## Screening crystals that contain lead for a given minimum direct gap

The question is which of 11 crystals that contain lead has a minimum direct gap within 0.08 eV of 0.67 eV. PW91 calculations in FLEUR MaX-R8.1 are done for one candidate at a time. All structures used here had previously been relaxed with PBE.

The mean atomic mass of each candidate is already known and is listed below.

| candidate | mean atomic mass (u) |
|---|---|
| PbTiO3 (cubic perovskite) | 60.6 |
| Sr2HfPbO6 (P4/mmm) | 65.7 |
| Pb2TeSe (R-3m) | 155.2 |
| HfPbO3 (cubic perovskite) | 86.7 |
| MnPbSe2 (I4_1/amd) | 105.0 |
| Pb5Se3S2 (R-3m) | 133.7 |
| PbZrO3 (cubic perovskite) | 69.3 |
| MgPbTeSe (R3m) | 109.5 |
| CdPbSeS (P3m1) | 107.7 |
| Pb2TeS (P4/mmm) | 143.5 |
| Sr2ZrPbO6 (P4/mmm) | 57.0 |

For crystals that contain lead, earlier results indicate that the minimum direct gap is mostly smaller when the mean atomic mass is higher. This rule guided the next choice.

Starting with Sr2HfPbO6, the calculated minimum direct gap is 0.96 eV. The value is above the target, and HfPbO3, with a higher mean atomic mass of 86.7 u, is tried next. It gives 2.46 eV. For HfPbO3, the result moved away from the target despite the rule of thumb. This indicates that mean atomic mass alone is not decisive. Since the value is too high, the next candidate should have a higher mean atomic mass. Pb2TeSe (155.2 u) is chosen and gives 0.64 eV. The result matches the target of 0.67 eV, so this is the crystal sought. The search took three runs.